### Finding the pressure that gives Ag (hcp) a target lattice parameter c

The task is to find the pressure that gives Ag (hcp) a lattice parameter c of 4.714 Å, to within 0.003 Å. The runs use PBEsol in VASP. Calculations are available only at the following settings: 0, 1.5, 3 and 4.5 GPa.

At 4.5 GPa, the result is 4.679 Å.

The value so far is too low. Since pressure usually shortens the lattice parameters, the next run moves to 3 GPa, which gives 4.697 Å.

A straight line through the last two runs reaches the target at about 1.6 GPa. The nearest available setting is 1.5 GPa, which gives 4.716 Å.

Here the result meets the tolerance, and the search ends.